Strain along [001] under uniaxial stress and the mean nearest-neighbour distance of Al2AsP (P-4m2)

The aim is to find the strain along [001] under uniaxial stress at which the mean nearest-neighbour distance of Al2AsP (P-4m2) reaches 2.3990 Å, within 0.0007 Å. This is determined by calculations with PET-OMAD-S in UPET 0.3.1. The setting can take only the values -3, -1.5, 0, +1.5 and +3 %, and no others are available for calculation.

At +3 %, the first run yields 2.4076 Å. At this stage the result was too high. It is known that stretching a crystal usually moves its atoms apart. Accordingly, the search moved to 0 %, where the calculated value was 2.3991 Å. This result lies within the tolerance, and the search ended.